Target: c-axis lattice thermal conductivity at 300 K of InCuO2 (P6_3/mmc) equal to 9 W/(m K) within 1 W/(m K), varying pressure. Method PET-MAD-S 1.6+D3(BJ), code UPET 0.3.1. Only 0, 2, 4 and 8 GPa can be run, and nothing in between.

The initial calculation at 0 GPa gives 20 W/(m K). Result of the first run is too high, and it was taken at the outermost setting. The search therefore continues on the only side left, with 4 GPa, giving 17 W/(m K).

The change was in the right direction but too small. A run at 8 GPa gives 9 W/(m K). This meets the target within the tolerance. Total: three runs.